Finding the pressure that gives ZnPb2S3 (P-3m1) a desired lattice parameter c

We ask at which pressure the lattice parameter c of ZnPb2S3 (P-3m1) reaches 20.02 Å, within 0.01 Å, and answer this with PBE calculations in VASP 6.6.1. Runs are available at 0, 0.5, 1, 1.5 and 2 GPa and at no other settings.

The first run, at 0 GPa, gives 20.07 Å. The value so far is too high. Since pressure usually shortens the lattice parameters, the next run moved to 1 GPa, which gave 19.99 Å. The linear estimate based on the last two runs is about 0.62 GPa. Running at 0.5 GPa, the nearest setting on offer, gives 20.03 Å. The result falls within the tolerance, so this setting is the one we keep.